The question was at which biaxial strain in the (11-20) plane the density of Cs4PbCl6 (R-3c) would come to 3.62 g/cm³, with a tolerance of 0.01 g/cm³. Calculations with PBE in GPAW were used to answer it. Only the settings -2.4, -1.6, -0.8 and 0 % were accessible to the calculations.

Starting at 0 %, the calculation returned 3.59 g/cm³.

The value at that point was too low. Since stretching a crystal usually lowers its density, the next run used −0.8 %, which gave 3.62 g/cm³. This was within the tolerance, and the search ended there.